Screening crystals that contain niobium for bulk modulus

Which of 13 crystals that contain niobium has a bulk modulus of 154.08 GPa, within 6.00 GPa? The bulk modulus is calculated with LDA in VASP, one candidate at a time.

The table lists the volume per atom of each candidate from earlier calculations.

| candidate | structure | volume per atom (Å³) |
|---|---|---|
| NbAlRu2 | P4/mmm | 14.1 |
| TaNbN2 | Imm2 | 10.5 |
| K2TaNbS6 | P4/mmm | 21.8 |
| NbMo | CsCl type | 16.0 |
| TaNbP2 | Imm2 | 15.3 |
| NbWO4 | Cmmm | 11.1 |
| TiNbMo2 | Heusler | 15.5 |
| Na2TaNbO6 | R3 | 11.5 |
| TaNbAs2 | Imm2 | 16.9 |
| NbP | I4_1md | 15.4 |
| NbMo2 | I4/mmm | 15.8 |
| NbZn3 | Cu3Au type | 14.2 |
| TaNbSb2 | Imm2 | 20.4 |

Among crystals that contain niobium, a larger volume per atom has mostly gone with a lower bulk modulus in earlier results. The search uses this to pick the next candidate.

1. First, NbWO4 is calculated: 296.10 GPa.
2. The result exceeds the target. TaNbAs2, whose volume per atom is larger at 16.9 Å³, follows and gives 191.63 GPa.
3. This is too high, so a crystal with a larger volume per atom is next: TaNbSb2, at 20.4 Å³. It gives 150.13 GPa.

This crystal meets the target of 154.08 GPa, so the search stops here.